Biaxial strain in the (001) plane and the minimum direct gap of MgO (rock salt)

At which biaxial strain in the (001) plane does the minimum direct gap of MgO (rock salt) reach 4.315 eV, within 0.020 eV? We answer this with PBE calculations in CP2K. Settings available for runs: -1.6, -0.8, 0, +0.8 and +1.6 %. Intermediate values are not covered.

At 0 %, the calculation gives 4.422 eV. Too high, but one run alone gives no direction. A second run at +0.8 % gives 4.312 eV.

The result lies within the tolerance, and the search ends after two runs. Between the runs, exactly 4.315 eV corresponds to about +0.778 %.